Finding the biaxial strain in the (0001) plane that gives GaBP2 (R3m) a chosen band gap

For GaBP2 (R3m), the band gap is to reach 0.59 eV, within 0.02 eV. The biaxial strain in the (0001) plane needed for this is found with r2SCAN+D3(BJ) calculations in GPAW. The structures used here come from an earlier relaxation with PBE. Runs are available only at -1.6, -0.8, 0, +0.8 and +1.6 %.

Starting at 0 %, the value is 0.71 eV.

The value is too high. The direction is not yet known. A second run at −0.8 % gives 0.60 eV.

This is within the tolerance. The search ends here.